At which pressure does the band gap of HgF2 (fluorite) come to 2.715 eV, within 0.010 eV? I tried to answer this with G0W0@PBE calculations in ABINIT 10.8.3. I used crystal structures that had already been relaxed with PBEsol. Only the following settings could be computed: 0, 2.5, 5 and 10 GPa.

I began with 0 GPa, which gives 2.512 eV. Because I had started at an extreme setting and fallen short, there was only one direction left to go. I moved to 5 GPa and obtained 2.651 eV.

That step went the right way but not far enough, so I went further, to 10 GPa. It gives 2.716 eV. This is within the tolerance, so the search is over.